## Which pressure gives AuSn (NiAs type) the wanted density

This search looks for the pressure at which the density of AuSn (NiAs type) comes to 12.152 g/cm³, within 0.020 g/cm³, using revTPSS in VASP. For this question, the workflow performs runs at 0, 1, 2 and 4 GPa and at no intermediate setting.

At 1 GPa, the first calculation yields 11.798 g/cm³.

The current result is too low, and pressure raises the density. The next run therefore uses 4 GPa and yields 12.140 g/cm³.

The search ends at 4 GPa with 12.140 g/cm³, close enough to 12.152 g/cm³, after two runs.